## Searching crystals of the Cu3Au type for a target maximum zone-centre phonon frequency without LO shift

Which of 13 crystals of the Cu3Au type has a maximum zone-centre phonon frequency without LO shift of 328.4 cm⁻¹, within 9.0 cm⁻¹? We calculate the maximum zone-centre phonon frequency without LO shift one candidate at a time with PET-MAD-S 1.6 in UPET. The known mean atomic mass of every candidate appears in the following table.

| candidate | mean atomic mass (u) |
|---|---|
| NbIr3 | 167.4 |
| Ni3Si | 51.0 |
| YAl3 | 42.5 |
| ScAl3 | 31.5 |
| LiAl3 | 22.0 |
| YGa3 | 74.5 |
| YPb3 | 177.6 |
| AuSn3 | 138.3 |
| NbW3 | 161.1 |
| LiGa3 | 54.0 |
| HfIr3 | 188.8 |
| PtRh3 | 126.0 |
| NaCd3 | 90.1 |

Earlier results for crystals of the Cu3Au type show that those with a higher mean atomic mass mostly have a lower maximum zone-centre phonon frequency without LO shift. We use this to guide the choice.

1. We begin with LiAl3 and obtain a maximum zone-centre phonon frequency without LO shift of 395.4 cm⁻¹.
2. Too high, so we pick YGa3, with a higher mean atomic mass of 74.5 u, and get 195.2 cm⁻¹.
3. Fitting a straight line to the last two results gives about 39.6 u for the mean atomic mass. The closest candidate left is YAl3 (42.5 u), which yields 289.2 cm⁻¹.
4. From the last two points, a straight line gave about 29.2 u for the mean atomic mass at the target. ScAl3, with 31.5 u, was nearest among those left and gave 335.7 cm⁻¹.

This is the crystal we look for, and no further candidates are needed.